This section searches 10 crystals that contain iridium for one with a volume per atom of 17.12 Å³ to within 0.20 Å³, calculating the volume per atom of each candidate in turn with MACE-MPA-0 in MACE. The following table gives the mean atomic mass, known beforehand, for every candidate.

```
candidate   structure  mean atomic mass (u)
CuIr             P3m1                 127.9
Al3NiRhIr        P3m1                  72.5
CdCoIrSi         P4mm                  97.9
IrAs        NiAs type                 133.6
Co3Ir            P3m1                  92.3
Ta3Ir           Pm-3n                 183.8
Pd2Ir2SiGe      P-6m2                 116.3
TaAl2Ir         I-4m2                 106.8
PdIrSi2        Pmn2_1                  88.7
Co3Ir            Cmmm                  92.3
```

In earlier results for crystals that contain iridium, mean atomic mass and volume per atom mostly rise together, with a higher mean atomic mass corresponding to a larger volume per atom. Candidates are chosen accordingly. The search begins with PdIrSi2, for which the calculated volume per atom is 14.66 Å³. Since the result falls short of the target, the search turns to IrAs, whose mean atomic mass is higher, at 133.6 u. Its result is 16.67 Å³. Below target, so the next choice is Ta3Ir, with a higher mean atomic mass of 183.8 u. It yields 16.99 Å³. This crystal satisfies the tolerance for the target value 17.12 Å³, which ends the search after three runs.